Si3Sn (P3m1), density. Want 3.534 g/cm³, within 0.006 g/cm³. Will scan pressure. GFN1-xTB calculations in tblite 0.8.0. The available settings are 0, 1, 2 and 3 GPa. Nothing in between can be run.

First run at 0 GPa: 3.492 g/cm³. Value too low at this point. Pressure raises the density, so we try 2 GPa next. The run gives 3.581 g/cm³.

A line through the last two points hits the target near 0.9 GPa. Closest option is 1 GPa. Got 3.538 g/cm³. The result is within the tolerance. The search is finished after three runs.

Run list, oldest first:

| pressure (GPa) | density (g/cm³) |
|---|---|
| 0 | 3.492 |
| 2 | 3.581 |
| 1 | 3.538 |